The question is at which share of Na replaced by Li the lattice parameter c of NaRhO2 (R-3m) reaches 14.1172 Å, within 0.1000 Å. I answered it with PBEsol calculations in the unnamed code. The settings available are 0, 33.3, 66.7 and 100 %. No other values can be run.

The run at 33.3 % is the starting point, and it yields 14.8473 Å. Too high, but a single run doesn't show the trend. A second run at 100 % gives 13.9065 Å. Since 33.3 % and 100 % bracket the target, I tried 66.7 %, which lies between them. That gives 14.4104 Å. Between 66.7 % and 100 % the result passes through 14.1172 Å, yet both land outside the tolerance. There is no setting in between to try. Of the two, 100 % comes closer, giving 13.9065 Å. Interpolating linearly, the target would be reached at roughly 86 %.